The target is a formation energy of -0.790 eV/atom, within 0.080 eV/atom. The candidates are 12 crystals that contain lithium. One candidate at a time is calculated with PBE in Quantum ESPRESSO.

The mean nearest-neighbour distance of every candidate is known from earlier calculations. It is listed below.

```
candidate            mean nearest-neighbour distance (Å)
LiCo7O8 (R-3m)                                      2.09
Li2AlInW4O16 (C2)                                   1.88
Li2ZnSi2O6 (P2)                                     1.72
Li3AuI4 (I4/mmm)                                    2.93
KLiSO4 (P6_3)                                       1.76
LiLaRu2O6 (P4/mmm)                                  2.10
SrLi8MgB4O12 (P2/m)                                 1.63
LiPt7 (Fm-3m)                                       2.77
RbLiSO (P3m1)                                       2.13
NaLi3C2O6 (C2/m)                                    1.55
LiTiPt2 (Heusler)                                   2.66
LiCuAu (Imma)                                       2.67
```

Earlier results for crystals that contain lithium show a trend. Those with a larger mean nearest-neighbour distance mostly have a higher formation energy. This guides the choice of candidate.

Candidate one is NaLi3C2O6. The calculated value is -1.759 eV/atom. The value is too low. The search moves to a larger mean nearest-neighbour distance. For RbLiSO, with 2.13 Å, the result is -0.970 eV/atom. The target is higher. Hence LiTiPt2 is tried, whose mean nearest-neighbour distance is larger at 2.66 Å. Its value is -0.820 eV/atom. With this result the search is complete after three runs. This crystal is the answer.